Suppose we want the distance to the site's neighbours of MgV2O6 (C2/m) to be 1.7320 Å, give or take 0.0008 Å. What share of O replaced by N is needed? Calculations with PBEsol, using VASP 6.6.1, will tell us. Only the following settings are available for the runs: 0, 5.56, 8.33 and 16.67 %.

We begin at 16.67 %, which gives 1.7397 Å. Our first run sat at one end of the range of settings, and the value it gave was too high. The only way forward is towards the other end, so we try 5.56 % next and obtain 1.7325 Å. That falls within the tolerance, and the search is complete.